Which of 12 crystals of space group P2 has a formation energy of −2.1123 eV/atom, within 0.1000 eV/atom? The formation energy was calculated with PBE in VASP, one candidate at a time. Earlier calculations give the following values of volume per atom for the candidates.

<table>
<tr><th>candidate</th><th>volume per atom (Å³)</th></tr>
<tr><td>SiSnCO6</td><td>13.36</td></tr>
<tr><td>MgCuW2O8</td><td>11.28</td></tr>
<tr><td>HfSiGe2O8</td><td>9.76</td></tr>
<tr><td>HfTi3O8</td><td>10.98</td></tr>
<tr><td>LaYNb2O8</td><td>13.23</td></tr>
<tr><td>TiVMoSi6</td><td>13.49</td></tr>
<tr><td>HfSi3O8</td><td>8.93</td></tr>
<tr><td>HfTiSi2O8</td><td>10.76</td></tr>
<tr><td>HfTiSi2Ge2</td><td>16.12</td></tr>
<tr><td>MgHfTa2O8</td><td>11.84</td></tr>
<tr><td>GeBiSbTe4</td><td>34.11</td></tr>
<tr><td>HfSn3O8</td><td>12.40</td></tr>
</table>

Within crystals of space group P2, the volume per atom and the formation energy have mostly risen together in earlier results: a larger volume per atom, a higher formation energy. That helps decide where to look.

The first candidate is HfTiSi2O8, whose formation energy comes out at −2.8433 eV/atom.

The value falls short, which points to a crystal with a larger volume per atom. Next is HfTiSi2Ge2 (16.12 Å³), giving −0.4519 eV/atom.

Drawing a straight line through the two most recent results gives a volume per atom of roughly 12.40 Å³. Among those left, HfSn3O8 (12.40 Å³) is nearest, and its result is −2.0984 eV/atom.

That matches the target of −2.1123 eV/atom, and the search ends with this crystal.